The effective hole mass is to be calculated with SCAN in GPAW, one crystal at a time, until one of 12 crystals of three elements is found with a value of 0.583 mₑ, within 0.040 mₑ. All calculations start from structures that were relaxed earlier with r2SCAN. Earlier calculations give the band gap for every candidate, as the following table shows.

```
candidate         structure  band gap (eV)
KPb2Br5              I4/mcm           3.21
B3Sb2As                Imm2           0.89
YAlO3      cubic perovskite           3.39
LuGaO3             P6_3/mmc           2.83
LaTaO4                 Cmmm           2.75
Cd4TeSe3                 Cm           0.68
KNbS3                   R3m           0.68
MgZrN2                 P3m1           2.65
Al8As5P3               Amm2           1.68
B3AsP2                 Imm2           1.40
GaInN2                 P3m1           0.60
CdZnS2                P-4m2           1.82
```

The choice of candidates is guided by a trend seen in earlier results for crystals of three elements: where the band gap is larger, the effective hole mass is mostly larger as well.

The first run is for B3AsP2 and gives 0.274 mₑ.

The value is too low. We move to a larger band gap and take CdZnS2 (1.82 eV), which gives 0.365 mₑ.

Assuming a linear relation through the last two results, the target corresponds to a band gap of about 2.83 eV. The remaining candidate closest to this is LuGaO3, with a band gap of 2.83 eV, and it yields 1.178 mₑ.

The value is too high. We move to a smaller band gap and take MgZrN2 (2.65 eV), which gives 0.580 mₑ.

With this the search is complete. This crystal meets the target of 0.583 mₑ within the tolerance.